### The lattice parameter a of crystals of the CsCl type: locating a chosen value

Which of 9 crystals of the CsCl type has a lattice parameter a of 3.1656 Å, within 0.0200 Å? The lattice parameter a is calculated with PBE+rVV10L in VASP 6.6.1 for one candidate at a time.

Listed below is the mean atomic mass of every candidate, which is known in advance.

\begin{tabular}{lr}
\hline
candidate & mean atomic mass (u) \\
\hline
AlRu & 64.03 \\
ZrV & 71.08 \\
ScCd & 78.68 \\
NiGe & 65.66 \\
FeCo & 57.39 \\
GaNi & 64.21 \\
ScAg & 76.41 \\
AuPt & 196.03 \\
NbAg & 100.39 \\
\hline
\end{tabular}

Among crystals of the CsCl type, a higher mean atomic mass has mostly gone with a larger lattice parameter a in earlier results, and this guides the search.

The first candidate is ScAg, and its lattice parameter a comes out as 3.4206 Å. That is too high, so a crystal with a lower mean atomic mass comes next: FeCo, whose mean atomic mass is 57.39 u. It gives 2.8317 Å. By a linear estimate from the last two results, the target corresponds to a mean atomic mass of about 68.17 u. The closest remaining candidate, NiGe at 65.66 u, gives 2.9629 Å. Too low a result calls for a higher mean atomic mass, and ZrV, with 71.08 u, gives 3.3508 Å. The search ends here without a suitable crystal. Its guiding rule, applied to the results obtained so far, points to a mean atomic mass between 65.66 u and 71.08 u, yet no remaining candidate lies in this interval. Closest was ZrV, with 3.3508 Å.